The question is which of 11 crystals of space group R3m has an effective electron mass of 0.201 mₑ, within 0.010 mₑ. We calculate the effective electron mass one candidate at a time with r2SCAN in VASP.

For each candidate, the band gap from earlier calculations is listed below.

```
candidate        band gap (eV)
Y2Sc2InN5                 0.98
InAlN2                    1.24
Zn3CdO4                   0.50
Al4GaAsP4                 1.73
Mg2Zn2CdO5                1.04
Sc2CdO4                   2.68
AlB4P4N                   1.38
Ga7As3P4                  1.36
ZnPbS2                    1.21
CaZnIN                    0.68
CsRb3Li2In2Cl12           4.00
```

The choice is guided by earlier results for crystals of space group R3m, where a larger band gap usually came with a larger effective electron mass.

Starting with InAlN2, we get an effective electron mass of 0.163 mₑ. Too low. Next is AlB4P4N, whose band gap is larger at 1.38 eV, and it gives 0.362 mₑ. Too high. Next is Ga7As3P4, whose band gap is smaller at 1.36 eV, and it gives 0.204 mₑ. So this is the one, and the search ends here.